# Identifying a candidate with the required minimum direct gap among crystals with the wurtzite structure

The aim is to find which of 9 crystals with the wurtzite structure has a minimum direct gap of 1.23 eV, to within 0.10 eV. The minimum direct gap is calculated for one candidate at a time with PBE+D3 in GPAW 26.7.0. The table below lists the known mean atomic mass of each candidate.

<table>
<tr><th>candidate</th><th>mean atomic mass (u)</th></tr>
<tr><td>LiCl</td><td>21.2</td></tr>
<tr><td>CdTe</td><td>120.0</td></tr>
<tr><td>CdS</td><td>72.2</td></tr>
<tr><td>AlN</td><td>20.5</td></tr>
<tr><td>AlSb</td><td>74.4</td></tr>
<tr><td>AlAs</td><td>51.0</td></tr>
<tr><td>AlP</td><td>29.0</td></tr>
<tr><td>GaAs</td><td>72.3</td></tr>
<tr><td>CdSe</td><td>95.7</td></tr>
</table>

Earlier results for crystals with the wurtzite structure show that those with a higher mean atomic mass mostly have a smaller minimum direct gap, and this guides the choice of candidates.

The search starts with AlN, which gives 4.13 eV. With the value above the target, a candidate with a higher mean atomic mass is needed, and GaAs (72.3 u) gives 0.29 eV. A straight line through the two most recent results gives an estimated mean atomic mass of 59.6 u for the target. AlAs, whose mean atomic mass of 51.0 u is the nearest available, gives 1.74 eV. Since the result is above the target, CdS is chosen next for its higher mean atomic mass of 72.2 u. Its result is 1.19 eV. With this the search is complete after four runs: this is the crystal required.